Searching over biaxial strain in the (100) plane for a target density in CuBSe2 (I-42d)

The task is to find the biaxial strain in the (100) plane at which CuBSe2 (I-42d) has a density of 5.77 g/cm³. A result within 0.01 g/cm³ counts. We use HSE06 in the unnamed code. We can only run the calculation at a fixed set of settings. These are -4.5, -3, -1.5 and 0 %.

Our starting point is 0 %. There the value is 5.68 g/cm³. So far the value is too low. Since stretching a crystal usually lowers its density, the search moves to -3 %. That run gives 5.87 g/cm³.

Fit a straight line to the last two points. The target falls at roughly -1.4 %. So we run at -1.5 %, the nearest setting. We get 5.77 g/cm³. This is close enough to the target of 5.77 g/cm³. We stop here.